## Searching films with (11-20) faces for a crystal with a target surface energy

The task was to identify, among 12 films with (11-20) faces, a crystal with a surface energy of 0.856 J/m² ± 0.050 J/m². I calculated candidates one by one using r2SCAN in the unnamed plane-wave code.

The mean nearest-neighbour distance of each candidate is known from earlier calculations and is listed below.

```
candidate        crystal structure    film  mean nearest-neighbour distance (Å)
VP(11-20)                NiAs type  12.4 Å                                2.336
Y2GaInN4(11-20)               R-3m   5.0 Å                                2.121
TaNbC(11-20)                  P3m1   4.7 Å                                2.097
MgZnO2(11-20)                  R3m   6.5 Å                                1.900
SrAlGe(11-20)                P-6m2   6.4 Å                                2.737
GeSn3C2(11-20)                P3m1   3.8 Å                                2.164
Sc2BiP(11-20)             P6_3/mmc   5.7 Å                                2.649
AlBPN(11-20)                  P3m1   7.9 Å                                1.708
CaSiGe(11-20)                  R3m   3.9 Å                                2.540
MgO(11-20)                wurtzite   8.3 Å                                1.929
MoSiC2(11-20)               P6_3mc   4.7 Å                                1.861
ZnCdTe2(11-20)                P3m1   8.8 Å                                2.655
```

Earlier results for films with (11-20) faces link the two properties: a larger mean nearest-neighbour distance mostly means a lower surface energy. I pick the candidate accordingly.

I started with TaNbC(11-20) and obtained 3.389 J/m². The result is above the target. Next came SrAlGe(11-20), with a larger mean nearest-neighbour distance of 2.737 Å, which gave 0.890 J/m². That matches the target of 0.856 J/m² within the tolerance, so this is the crystal I was after.